# Searching crystals of three elements for a target maximum zone-centre phonon frequency without LO shift

The goal is a maximum zone-centre phonon frequency without LO shift of 852 cm⁻¹, within 30 cm⁻¹, among 14 crystals of three elements. We calculate candidates one by one with PBE in VASP.

Earlier calculations give the volume per atom for every candidate, as the following table shows.

| candidate | structure | volume per atom (Å³) |
|---|---|---|
| Zn3Te2Se | P6_3mc | 27.6 |
| TaMoN2 | P-6m2 | 10.5 |
| ScTaO4 | I-4m2 | 13.5 |
| AlBi3N4 | P-43m | 18.2 |
| BaAlGe | P-6m2 | 28.7 |
| HfSiO4 | P-42_1m | 10.3 |
| NaMo3S3 | P6_3/m | 19.9 |
| CuRh2Sn | Heusler | 15.0 |
| NbW2Si6 | C2/m | 14.0 |
| TiWN | P3m1 | 12.3 |
| ScAl2N3 | Cmc2_1 | 11.7 |
| Ta2OsMo | Heusler | 16.4 |
| LiAlO2 | P6_3/mmc | 10.0 |
| Al2PtIr | P4/mmm | 14.3 |

For crystals of three elements, earlier results link a larger volume per atom to a lower maximum zone-centre phonon frequency without LO shift in most cases, and we pick candidates accordingly.

The first candidate is BaAlGe, and its maximum zone-centre phonon frequency without LO shift comes out as 328 cm⁻¹.

This is too low, so we move to a crystal with a smaller volume per atom: CuRh2Sn, with 15.0 Å³. It gives 200 cm⁻¹.

The result for CuRh2Sn runs against the rule of thumb, so other factors besides the volume per atom play a part. Since the value is too low, we try LiAlO2, which has a smaller volume per atom (10.0 Å³). It gives 948 cm⁻¹.

A straight line through the last two results puts the target at a volume per atom of about 10.6 Å³. Of the crystals left, TaMoN2 comes nearest, with 10.5 Å³. It gives 594 cm⁻¹.

Since the value is too low, we try HfSiO4, which has a smaller volume per atom (10.3 Å³). It gives 849 cm⁻¹.

That makes this crystal the one we want, and we stop here.